The target is a work function of 3.30 eV with a tolerance of 0.09 eV, among 15 films that contain sulfur. Calculations use PBEsol in Quantum ESPRESSO, one candidate at a time.

The table lists the mean nearest-neighbour distance of each candidate, taken from earlier calculations.

| candidate | crystal structure | film | mean nearest-neighbour distance (Å) |
|---|---|---|---|
| VS2(100) | rutile | 14.2 Å | 2.242 |
| Pb3SeS2(001) | Immm | 6.3 Å | 2.918 |
| YPbPS(110) | P4/mmm | 8.6 Å | 2.797 |
| ZrTiS2(110) | P4mm | 4.9 Å | 2.469 |
| Mn2SeS(11-20) | P3m1 | 6.0 Å | 2.333 |
| PdSeS(100) | Pca2_1 | 5.7 Å | 2.252 |
| Pb6SeS5(100) | C2/m | 18.9 Å | 2.844 |
| NbVS4(010) | Cmmm | 16.6 Å | 2.303 |
| Hf2S(10-10) | P6_3/mmc | 8.7 Å | 2.545 |
| TaInS2(11-20) | P-6m2 | 9.8 Å | 2.511 |
| Sc2S2O(0001) | – | 7 Å, S at the surface | 2.316 |
| KPtS6I(11-20) | P312 | 9.2 Å | 2.356 |
| V3S4(0001) | P6_3/m | 6.4 Å | 2.230 |
| Cu2SnS3(010) | Cc | 5.7 Å | 2.269 |
| CuS2(001) | Pa-3 | 11.4 Å | 2.149 |

Earlier results for films that contain sulfur show that those with a larger mean nearest-neighbour distance mostly have a smaller work function. This guides the choice.

The first candidate is ZrTiS2(110), with a work function of 3.44 eV.

Since the value exceeds the target, we pick Hf2S(10-10), with a larger mean nearest-neighbour distance of 2.545 Å. Its result is 3.97 eV.

The rule of thumb fails for Hf2S(10-10), whose result is further from the target. Since the mean nearest-neighbour distance does not tell the whole story, the search continues. To bring the value down, the next choice has a larger mean nearest-neighbour distance: YPbPS(110), with 2.797 Å, giving 3.26 eV.

This crystal is the one that was looked for, so the search ends after three runs.